## Screening crystals of space group Cmmm by net spin moment per atom

Using GPAW with PBEsol, candidates from 15 crystals of space group Cmmm are calculated one by one until the net spin moment per atom matches 1.3 μB within 0.1 μB.

The table below lists the density of states near the Fermi level of every candidate, taken from earlier calculations.

```
candidate  DOS within 0.2 eV of the Fermi level (states/eV per atom)
Mn2NiPt                                                        0.646
Fe2Ni2O                                                        0.696
Co5Ir                                                          1.423
HfVS4                                                          0.601
AlGaFe4B4                                                      0.477
NbVO4                                                          0.553
Co3Si2Ge                                                       0.837
VSnO4                                                          0.337
MnPt7                                                          1.242
MnMoO4                                                         0.523
Co2NiRh                                                        1.236
CrRhS2O2                                                       0.509
TaMnGa2                                                        0.562
TaCrSe4                                                        0.444
MnNi2Pt                                                        0.926
```

The choice is guided by earlier results for crystals of space group Cmmm, where a larger net spin moment per atom is mostly found together with a higher density of states near the Fermi level.

1. The first candidate is NbVO4, with a net spin moment per atom of 0.3 μB.
2. Too low. A higher density of states near the Fermi level is needed, so Co2NiRh (1.236 states/eV per atom) is next, giving 1.1 μB.
3. The last two results, joined by a straight line, point to a density of states near the Fermi level of about 1.407 states/eV per atom. Of those left, Co5Ir with 1.423 states/eV per atom is nearest. It yields 1.3 μB.

The search among the candidates therefore ends with this crystal, whose result lies within the tolerance.